The question here is which biaxial strain in its plane gives ZrSnS4 (single layer) a mean nearest-neighbour distance of 2.5539 Å, within 0.0006 Å. It is answered by a series of PBEsol calculations in ABINIT. Calculations are available only at the settings -0.5, 0, +0.5 and +1 %.

A first calculation at 0 % gives a value of 2.5468 Å. It is established that stretching a crystal usually moves its atoms apart. Since the value so far is too low, the search moved to +0.5 %, where the calculation gave 2.5506 Å. A straight line fitted to the previous two runs crosses the target at about +0.93 %. The next calculation uses the closest available setting, +1 %, and yields 2.5543 Å. That result is within the tolerance, and the search is complete after three runs.

For reference, the runs described above are given below in the order in which they were made.

| strain (%) | mean nearest-neighbour distance (Å) |
|---|---|
| 0 | 2.5468 |
| 0.5 | 2.5506 |
| 1 | 2.5543 |